## The minimum direct gap of CdP2 (Pna2_1) as a function of biaxial strain in the (100) plane

Target: a minimum direct gap of 2.34 eV for CdP2 (Pna2_1), within 0.02 eV. Setting: biaxial strain in the (100) plane. Method: HSE06 in VASP. Calculations are available only at -1, 0, +1 and +2 %.

We start at 0 %. This gives 2.46 eV. Too high so far. With one run, the way is unclear. We test −1 %, which gives 2.55 eV. A linear estimate from the last two runs gives about +1.3 %. We run at +1 %, the closest setting, and obtain 2.33 eV. The target is reached within the tolerance. In total, three runs were made.